We looked for a crystal with an ionisation energy of 4.6 eV, within 0.2 eV, among 9 films that contain oxygen. Each candidate was calculated in turn with r2SCAN+D4 in VASP 6.6.1. All structures used here had first been relaxed with r2SCAN. Earlier calculations had already given the band gap for every candidate. These values are collected below.

\begin{tabular}{lrrr}
\hline
candidate & crystal structure & film & band gap (eV) \\
\hline
LaCuSeO(100) & P4/nmm & 4.0 Å & 1.409 \\
LiInSi2O6(001) & C2/c & 5.1 Å & 1.832 \\
Cs2O(11-20) & R-3m & 10.3 Å & 1.095 \\
SrSO3(010) & P2\_1/m & 10.5 Å & 4.536 \\
Li2SiO3(110) & Cmc2\_1 & 13.7 Å & 5.118 \\
Au2O3(010) & Fdd2 & 12.8 Å & 0.429 \\
SiO2(110) & I-42d & 5.3 Å & 4.884 \\
MgSb2O6(100) & P4\_2/mnm & 4.7 Å & 2.315 \\
Si2N2O(010) & Cmc2\_1 & 11.1 Å & 3.693 \\
\hline
\end{tabular}

In choosing among the candidates, use was made of earlier results for films that contain oxygen: those with a larger band gap had mostly shown a higher ionisation energy. A first calculation, for Si2N2O(010), gave an ionisation energy of 6.8 eV. The value lay above the target. The next candidate therefore had a smaller band gap: LaCuSeO(100), with 1.409 eV, which gave 4.0 eV. By a linear estimate through the last two results, the target lay at a band gap of about 1.898 eV. Of those not yet calculated, LiInSi2O6(001), at 1.832 eV, came closest. It gave 6.2 eV. After three runs, the search was brought to a close with no crystal found. The results gathered up to that point, read according to the guiding rule, placed the band gap of the sought crystal between 1.409 eV and 1.832 eV. No remaining candidate had a value in that interval, and the closest result had been 4.0 eV for LaCuSeO(100).